Adjusting the strain along [001] under uniaxial stress to obtain a chosen volume per atom for SiGe (zinc blende)

The aim is to find the strain along [001] under uniaxial stress at which the volume per atom of SiGe (zinc blende) reaches 21.387 Å³, within 0.020 Å³. Calculations with Tersoff in LAMMPS are used to answer this. Runs can be performed at 0, +1.2, +2.4 and +3.6 %, and at no settings in between.

The search begins at 0 %, with a result of 21.272 Å³.

At this point the result is too low. It is known that stretching a crystal usually gives it more volume. This points the search toward +2.4 %, where the value is 21.489 Å³.

A linear estimate from the last two results places the target near +1.3 %, so the next run is at +1.2 %, the closest available setting. It yields 21.380 Å³.

This meets the target of 21.387 Å³ within the tolerance, so the search stops after three runs.